# Screening crystals of three elements for a target volume per atom

The task is to identify, among 13 crystals of three elements, a crystal whose volume per atom equals 8.981 Å³ within 0.600 Å³. Calculations are performed with LDA in SIESTA 5.4.2 for one candidate at a time. For every candidate the mean atomic mass is known in advance, and it is given in the table below.

<table>
<tr><th>candidate</th><th>mean atomic mass (u)</th></tr>
<tr><td>PtSnSb (Pmn2_1)</td><td>145.2</td></tr>
<tr><td>Si2Ge3Pb (I-4m2)</td><td>80.2</td></tr>
<tr><td>HgCdTe2 (P4/mmm)</td><td>142.1</td></tr>
<tr><td>Ni3CuSn2 (P6/mmm)</td><td>79.5</td></tr>
<tr><td>TiMo2Si6 (C222)</td><td>45.4</td></tr>
<tr><td>ScTaO4 (Cmmm)</td><td>48.3</td></tr>
<tr><td>SnSiO4 (P2_1/c)</td><td>35.1</td></tr>
<tr><td>ZnCO3 (R-3c)</td><td>25.1</td></tr>
<tr><td>Ga4As3P (Amm2)</td><td>66.8</td></tr>
<tr><td>PbSb2O6 (P-31m)</td><td>60.7</td></tr>
<tr><td>ZrPtS4 (P2/m)</td><td>69.1</td></tr>
<tr><td>Ga4Se3S (P3m1)</td><td>68.5</td></tr>
<tr><td>GaInP2 (R3m)</td><td>61.6</td></tr>
</table>

Earlier results for crystals of three elements show that those with a higher mean atomic mass mostly also have a larger volume per atom, and this guides the choice of the next candidate.

We begin with Ga4As3P, and the calculation gives 21.851 Å³.

Since the result lies above the target, we turn to a crystal with a lower mean atomic mass, namely ZnCO3 at 25.1 u. It gives 8.897 Å³.

Since the value falls inside the tolerance, the search ends here with this crystal as the one sought.